**Reaching a target volume per atom in Cu3Rh (Cmme) by adjusting the pressure**

Using PET-OMat-S in UPET, we look for the pressure that brings the volume per atom of Cu3Rh (Cmme) to 12.40 Å³, with a tolerance of 0.02 Å³. The available settings are limited to 0, 2, 4 and 6 GPa.

Starting at 0 GPa, the result is 12.70 Å³. Our current value is too high, and pressure lowers the volume per atom. The search therefore moves to 2 GPa, which gives 12.55 Å³. A straight line through the last two runs reaches the target at about 4.0 GPa. The nearest setting available is 4 GPa, which gives 12.41 Å³. The result is close enough to the target, so we are done after three runs.